The band gap of LaScO3 (Pnma) is to be brought to 4.01 eV, with a tolerance of 0.03 eV, by varying the share of La replaced by Y. All values are obtained from PBEsol calculations in VASP. It is assumed that runs are possible at 0, 25, 50, 75 and 100 % and at no other settings.

First, the calculation is carried out at 100 %. The result is 4.47 eV. The first run was made at the extreme setting, and the value obtained is too high. Only settings on one side remain, so 75 % is taken next. It gives 4.27 eV. A straight line through the last two runs reaches the target at about 43 %. The nearest available setting is 50 %, which gives 4.17 eV. Drawing a straight line through the two most recent results places the target at about 10 %. The calculation is carried out at 0 %, the setting closest to this, giving 3.93 eV. From a linear estimate based on the last two results, the target should be reached near 17 %. The run is therefore made at 25 %, the closest setting available, and 4.03 eV is obtained. This is within the tolerance, and the search is ended.